Finding a crystal with a chosen Young's modulus among crystals that contain lead

Which of these 14 crystals that contain lead has a Young's modulus of 256 GPa, within 8 GPa? The Young's modulus is calculated for one candidate at a time with PET-MAD-S 1.6 in UPET 0.3.1. We have the mean nearest-neighbour distance for all candidates from earlier calculations. They are listed here.

| candidate | structure | mean nearest-neighbour distance (Å) |
|---|---|---|
| ZnPb3Te4 | Cmmm | 3.10 |
| PtPb4 | Ccce | 2.91 |
| Na8Li3InPb4 | P-6m2 | 3.12 |
| Ba2HfPbO6 | P4/mmm | 2.27 |
| Pb2SbBr | P4/mmm | 3.16 |
| KPb2PCl2 | P-6m2 | 3.01 |
| TaSi2Ge2PbC2 | P2 | 2.14 |
| Pb3C | P-4m2 | 2.56 |
| SiPbC2 | I-42d | 2.00 |
| GeSn2Pb3 | P3m1 | 2.81 |
| SiSn2Pb | P3m1 | 2.69 |
| SiSnPb | P3m1 | 2.70 |
| GePb2C | Pmn2_1 | 2.42 |
| GeSn6Pb9 | R3m | 2.87 |

For crystals that contain lead, the mean nearest-neighbour distance and the Young's modulus have mostly moved in opposite directions in earlier results. So we pick candidates with that in mind.

For KPb2PCl2, the first candidate, the calculation gives 37 GPa. The value falls short, so we pick SiPbC2, with a smaller mean nearest-neighbour distance of 2.00 Å. Its result is 251 GPa. That matches 256 GPa within the tolerance, so this is our crystal.